**The surface energy of films with (0001) faces and the search for a given value**

Using PET-OMAD-S in UPET 0.3.1, I calculated the surface energy for one candidate at a time, to find which of 12 films with (0001) faces reaches 1.69 J/m² within 0.10 J/m².

Earlier calculations provide the mean nearest-neighbour distance for all of the candidates, which I list here.

```
candidate       crystal structure    film  mean nearest-neighbour distance (Å)
Zr3Al(0001)              P6_3/mmc   5.0 Å                               2.8823
AlCoO3(0001)                  R-3   8.6 Å                               1.8326
Y2O3(0001)                  P-3m1  17.7 Å                               2.2597
HfSn2(0001)                P6_222  10.3 Å                               2.9359
Rh3Mo(0001)              P6_3/mmc   6.6 Å                               2.5992
Rb3Sb(0001)              P6_3/mmc  16.7 Å                               3.6691
GeO2(0001)                 P3_121   5.8 Å                               1.7006
NbMo2(0001)             CdI2 type   8.4 Å                               2.6012
Ru3W(0001)               P6_3/mmc   8.6 Å                               2.5576
Hf3Sb(0001)              P6_3/mmc  10.3 Å                               3.0160
CaMg2Sb2(0001)              P-3m1   7.5 Å                               2.8530
Na3Bi(0001)              P6_3/mmc   4.8 Å                               3.1013
```

In earlier results for films with (0001) faces, the mean nearest-neighbour distances and surface energies mostly move in opposite directions, a larger mean nearest-neighbour distance going with a lower surface energy. I used this when choosing among the candidates.

The first candidate was Hf3Sb(0001), for which the surface energy came out as 1.39 J/m².

Since this falls short of the target, I turned to a crystal with a smaller mean nearest-neighbour distance, namely CaMg2Sb2(0001) (2.8530 Å), and obtained 0.56 J/m².

With CaMg2Sb2(0001) the result moved the wrong way, contrary to expectation from the mean nearest-neighbour distance. Other factors evidently play a part, and I carried on with the search. As the value was too low, I moved to Y2O3(0001), whose mean nearest-neighbour distance of 2.2597 Å is smaller. It gave 0.86 J/m².

That is too low, so I took a crystal with a smaller mean nearest-neighbour distance next: AlCoO3(0001), with a mean nearest-neighbour distance of 1.8326 Å. It gave 1.56 J/m².

From a linear estimate through the last two results, a mean nearest-neighbour distance of about 1.7533 Å would be needed. The nearest candidate left was GeO2(0001), at 1.7006 Å, giving 1.71 J/m².

That result identifies the crystal I was looking for, and no further candidates were examined.